### Target maximum zone-centre phonon frequency without LO shift search across crystals of space group P-4m2

We go through 12 crystals of space group P-4m2 one at a time, computing the maximum zone-centre phonon frequency without LO shift with CHGNet 0.3.0 in the chgnet package, until one lands within 20.0 cm⁻¹ of 662.5 cm⁻¹.

Below, the table gives each candidate with its volume per atom from earlier calculations.

| candidate | volume per atom (Å³) |
|---|---|
| HfTi2WO8 | 12.871 |
| ZnCdSe2 | 26.578 |
| Hf3VO8 | 11.029 |
| Al2AsP | 22.073 |
| Ga2AsP | 22.090 |
| Zn2SeS | 21.793 |
| Cd2TeSe | 32.983 |
| GaInSb2 | 33.230 |
| Hf3NbO8 | 11.253 |
| ZnCdTe2 | 32.791 |
| GaAl3N4 | 10.886 |
| In2AsP | 28.016 |

Among crystals of space group P-4m2, a larger volume per atom mostly goes with a lower maximum zone-centre phonon frequency without LO shift, according to earlier results. The search uses this to pick candidates.

Starting candidate Zn2SeS. Result: 249.9 cm⁻¹. We need a higher value and turn to GaAl3N4, with a smaller volume per atom of 10.886 Å³. It returns 729.0 cm⁻¹. A straight line through the last two results puts the target at a volume per atom of about 12.400 Å³. Of the candidates left, HfTi2WO8 comes nearest (12.871 Å³) and gives 527.4 cm⁻¹. From the last two results, a straight line places the target at a volume per atom of about 11.541 Å³. Hf3NbO8, with 11.253 Å³, lies closest and yields 628.0 cm⁻¹. Too low. We pick Hf3VO8 with a smaller volume per atom of 11.029 Å³ and obtain 673.4 cm⁻¹. The calculation for Hf3VO8 returns 673.4 cm⁻¹, which meets the target after five runs.